My aim was to find the biaxial strain in the (001) plane for which the volume per atom of WO3 (P4/nmm) comes to 14.10 Å³ with an accuracy of 0.03 Å³. I did this with WC in SIESTA 5.4.2. The settings available to me were -1.6, -0.8, 0, +0.8 and +1.6 %, and no others.

At 0 %, where I began, the value came out as 13.98 Å³.

Because stretching a crystal usually gives it more volume, and my value was too low, I tried +0.8 % next and obtained 14.11 Å³.

That is close enough to the target of 14.10 Å³, and the search ended after two runs.

If I interpolate between the runs, exactly 14.10 Å³ would be reached at about +0.738 %.